We sought, among 13 crystals of three elements, one with a band gap of 5.595 eV, within 0.300 eV. The band gap was calculated for one candidate at a time, using PBE0 in the unnamed plane-wave code. All calculations were performed on structures relaxed beforehand with r2SCAN. Known values of the mean atomic mass for all candidates are given in the following table.

| candidate | structure | mean atomic mass (u) |
|---|---|---|
| Si3GeO8 | P321 | 23.74 |
| Al6GaP7 | Cm | 32.03 |
| Rb2MnS2 | Ibam | 58.00 |
| Cd2SnO4 | Imma | 58.22 |
| Ca2SnO4 | Imma | 37.55 |
| Al2PN | R3m | 24.74 |
| MgBe3O4 | I-42m | 14.42 |
| LaAlO3 | R-3c | 42.78 |
| Mg2SnO4 | Imma | 33.05 |
| GaInN2 | P3m1 | 53.14 |
| Ga2In3As5 | Imm2 | 85.85 |
| Cs2MnS2 | Ibam | 76.98 |
| TiAl2O5 | Cmcm | 22.73 |

In earlier results for crystals of three elements, those with a higher mean atomic mass were mostly found to have a smaller band gap, and the candidates were selected accordingly.

Starting with Al2PN, we obtain a band gap of 0.962 eV. With the value below the target, we turned to MgBe3O4, whose mean atomic mass is lower at 14.42 u, giving 8.457 eV. Assuming a linear relation between the last two points, the target corresponds to a mean atomic mass of roughly 18.36 u. Among the candidates left, TiAl2O5 is closest at 22.73 u, and it yields 5.521 eV. This crystal is therefore the one sought, and the search ended after three runs.